Task: find the strain along [0001] under uniaxial stress at which Cd3Te2Se (P3m1) has a volume per atom of 31.64 Å³ (tolerance 0.03 Å³). Method: bond-order, in LAMMPS 22 Jul 2025. Runs can be made only at -3.6, -2.4, -1.2 and 0 %.

Starting at 0 %: 31.74 Å³.

It is known that stretching a crystal usually gives it more volume. With the value too high, the search moves to -1.2 %, which gives 31.57 Å³. The target 31.64 Å³ falls between the results for -1.2 % and 0 %, which are adjacent settings. Both miss the tolerance. Closest: -1.2 %, at 31.57 Å³. A straight line between the two results crosses the target near -0.7 %.